**A target Debye temperature among crystals that contain sulfur**

Target: a Debye temperature of 294.28 K, with a tolerance of 5.00 K, from a pool of 11 crystals that contain sulfur. We calculate candidates one by one with GFN1-xTB in tblite.

Earlier calculations provide the volume per atom for every candidate, listed in the following table.

| candidate | structure | volume per atom (Å³) |
|---|---|---|
| Zr3HfSe7S | C2 | 25.93 |
| ZrS2 | Pca2_1 | 20.37 |
| TiS2 | Pa-3 | 16.52 |
| Nb5S4 | I4/m | 17.46 |
| Nb2Mo2Se5S | Pm | 18.77 |
| ZrWS4 | Pc | 19.33 |
| TiS2 | Fd-3m | 18.79 |
| Zr2HfWS8 | C2/m | 22.79 |
| HfTi3S8 | P-4m2 | 17.83 |
| Nb2Mo2Se3S3 | Pm | 18.12 |
| ZrS2 | fluorite | 20.41 |

We can use what is known for crystals that contain sulfur. In earlier results, those with a larger volume per atom mostly had a lower Debye temperature, so that is how we pick.

1. The first candidate is Zr2HfWS8, and its Debye temperature comes out as 187.02 K.
2. That is too low, so the next pick has a smaller volume per atom: ZrWS4, at 19.33 Å³. It gives 285.96 K.
3. A straight line through the last two results puts the target at a volume per atom of about 19.04 Å³. The nearest remaining candidate is TiS2 (Fd-3m), at 18.79 Å³, and it gives 294.90 K.

This is the crystal we were after, found after three runs.